We run GPAW 26.7.0 with PBEsol on Fe2GeS4 (spinel) and change the biaxial strain in the (001) plane until the volume per atom lands on 16.043 Å³, within 0.030 Å³. The settings we can actually compute are -1.6, -0.8, 0, +0.8 and +1.6 %, and that is the full list.

Our first try is at 0 %, and it comes out at 15.903 Å³.
Right now we are too low. Here the physics helps: stretching a crystal usually gives it more volume. That points us to +0.8 %, which gives 16.036 Å³.
We now hit 16.043 Å³ within the tolerance, which finishes the search after two runs.